The search is for a crystal among 10 crystals that contain zinc whose longitudinal speed of sound is 6.65 km/s within 0.10 km/s. Calculations with MACE-MPA-0 in MACE are done for one candidate at a time.

From earlier calculations, volume per atom is available for every candidate and is given in the table below.

| candidate | structure | volume per atom (Å³) |
|---|---|---|
| Zn2HgSeS2 | P3m1 | 23.388 |
| Eu2ZnAl3 | R-3m | 21.688 |
| Mg4Zn3O7 | R3m | 9.879 |
| ZnCd5Se4S2 | R3 | 27.707 |
| MnZnPd4 | P2_1/m | 15.107 |
| Zn2CdTeS2 | Imm2 | 24.946 |
| MgZnGa2In2O8 | Pm | 12.147 |
| V2Zn5Al | C222 | 14.501 |
| Zn2Hg2SeS3 | R3m | 24.435 |
| Mg2ZnCdO4 | P4/mmm | 11.032 |

For crystals that contain zinc, earlier results show that a larger volume per atom mostly goes with a lower longitudinal speed of sound. This was used to guide the choice.

ZnCd5Se4S2 was calculated first and gives 3.61 km/s.

This is too low, so a crystal with a smaller volume per atom is taken next: MgZnGa2In2O8, with a volume per atom of 12.147 Å³. It gives 6.22 km/s.

Too low a value is obtained, so the search moves to a smaller volume per atom. Mg4Zn3O7, at 9.879 Å³, gives 7.44 km/s.

From a straight line through the two most recent results, a volume per atom of about 11.348 Å³ is expected to meet the target. Mg2ZnCdO4, with 11.032 Å³, is nearest among those left and yields 6.59 km/s.

This crystal meets the tolerance and is the one that was looked for.